Question: which biaxial strain in the (11-20) plane gives Mg2GeSnO6 (R3) a density of 5.26 g/cm³, to within 0.01 g/cm³? Runs with SIESTA 5.4.2 at the PBE+D3(BJ) level settle it. The calculations are limited to -2, -1, 0, +1 and +2 %.

A first calculation at 0 % yields 5.19 g/cm³. So far the result is too low, and stretching a crystal usually lowers its density. The search therefore moves to -1 %, with 5.26 g/cm³. The target, 5.26 g/cm³, is met within tolerance, and the search ends.